At what pressure does NbRuO4 (Cmmm) attain a net spin moment per atom of 0.10 μB, to within 0.01 μB? Calculations with PBE in VASP are used to answer this. Calculations are available only at the following settings: 0, 5, 10 and 15 GPa.

The initial setting is 10 GPa. This gives 0.07 μB. The result lies below the target. To establish which way to proceed, the calculation is repeated at 0 GPa, with the result 0.17 μB. The last two results, joined by a straight line, point to about 7.0 GPa. Calculation at the nearest available setting, 5 GPa, returns 0.10 μB. This value satisfies the tolerance, and the search therefore ends.

For reference, all runs discussed so far are collected below, in chronological order.

```json
[
  {"pressure (GPa)": 10, "net moment per atom (μB)": 0.07},
  {"pressure (GPa)": 0, "net moment per atom (μB)": 0.17},
  {"pressure (GPa)": 5, "net moment per atom (μB)": 0.10}
]
```